Here we ask which of 14 films that contain tellurium comes within 0.05 eV of an ionisation energy of 5.35 eV. Calculations with PBEsol in GPAW are run for one candidate after another. The crystal structures had been relaxed beforehand with PBE. Earlier calculations give us a starting point: the band gap of each candidate, shown in the table below.

```
candidate             crystal structure                    film  band gap (eV)
TeO2(010)                    P2_12_12_1                  10.2 Å            2.7
BeTe(11-20)                    wurtzite                  14.0 Å            2.1
AgInTe2(110)                      I-42d                   9.3 Å            0.9
GeTe(11-20)                         R3m                  12.7 Å            0.7
Ge2Sb2Te5(010)                       Cm                   6.1 Å            0.7
Zn2Cd2Hg2Te3Se3(010)                  –  9 Å, Se at the surface            0.8
GeSn2Te2Se(11-20)                  P3m1                   4.3 Å            1.0
BaTe(110)                     rock salt                  22.6 Å            1.2
ZnCdHgTe3(010)                        –  9 Å, Te at the surface            1.1
Na2Te(010)                         Pnma                   9.6 Å            1.6
GeSnSb2Te5(010)                      Cm                  12.4 Å            0.6
ZnCdTe2(11-20)                      R3m                   4.5 Å            2.3
ZnTe(110)                   zinc blende                  13.1 Å            1.5
Be2Cd2TeS3(11-20)                  P3m1                   3.9 Å            2.9
```

For films that contain tellurium, earlier results point to a simple trend: the band gap and the ionisation energy tend to rise together, so a larger band gap mostly means a higher ionisation energy. That trend guides our choice.

Our first calculation is for GeSnSb2Te5(010), with a result of 4.48 eV. Too low. The next candidate should have a larger band gap, so we pick Na2Te(010), with 1.6 eV, and get 4.24 eV. Na2Te(010) did not behave as the rule of thumb suggested: its result moved away from the target. So the band gap is not the whole story, and we keep searching. We are too low, which points to a crystal with a larger band gap. With 2.9 eV, Be2Cd2TeS3(11-20) fits, and it gives 5.93 eV. That is too high, so next we take a crystal with a smaller band gap: ZnCdTe2(11-20), whose band gap is 2.3 eV. It gives 5.45 eV. From a straight line through the previous two results, the target should sit at a band gap near 2.2 eV. The best match left is BeTe(11-20), whose band gap is 2.1 eV, and it gives 5.32 eV. This is the crystal we were looking for.